Our question is simple to state: what biaxial strain in the (100) plane brings the volume per atom of VTeO4 (P2_1/c) to 12.79 Å³, to within 0.01 Å³? Calculations with PET-OMat-S+D3(BJ) in UPET will tell us. Runs are available at 0, +0.5, +1 and +1.5 % and at no other settings.

To begin, we try 0 %. The result is 12.72 Å³. It helps to recall that stretching a crystal usually gives it more volume. With the value too low, this points us toward +0.5 %, which gives 12.80 Å³. This result is close enough to the target, so the search stops after two runs. Exactly 12.79 Å³ would come at roughly +0.437 %, as interpolation between the runs shows.